**Tuning the band gap of ZnS (zinc blende) by adjusting the biaxial strain in the (001) plane**

At what biaxial strain in the (001) plane does the band gap of ZnS (zinc blende) reach 3.622 eV, to within 0.010 eV? Calculations with GLLB-SC in GPAW answer the question. Each structure had first been relaxed with PBEsol, a separate method from that used for the calculations themselves. Only certain settings are open to the calculations here, namely -1, 0, +1 and +2 %.

At 0 %, the starting point, the result is 3.742 eV.

The result lies above the target. To learn which way to move, we need a second point, so the next run is at +1 %. It comes out at 3.627 eV. That is within the tolerance, so the search stops here.